Which of 12 single layers has an electron affinity of 1.802 eV, within 0.100 eV? To answer this, we calculate the electron affinity of one candidate after another with r2SCAN in GPAW. The table below lists the band gap of the candidates, as obtained in earlier calculations.

| candidate | band gap (eV) |
|---|---|
| SnPHO3 | 4.597 |
| InCl3 | 4.608 |
| CdH2O2 | 2.898 |
| Pt2SnTe2Se2S2 | 1.502 |
| Ge2Sb2S5 | 0.767 |
| CsF | 5.128 |
| Hf4TeS7 | 1.087 |
| Zr4SeS7 | 1.399 |
| Pb2SeS | 1.825 |
| Mo2TeSe3 | 1.396 |
| CrPS4 | 1.432 |
| ZrPt2Se2S4 | 1.386 |

Since earlier results for single layers show that a larger band gap mostly accompanies a smaller electron affinity, we let the band gap guide the choice. The first calculation, for Hf4TeS7, yields an electron affinity of 5.036 eV. Since the value is too high, the next candidate should have a larger band gap. We choose SnPHO3 (4.597 eV), which gives 1.804 eV. This meets the requirement, and the search is complete after two runs.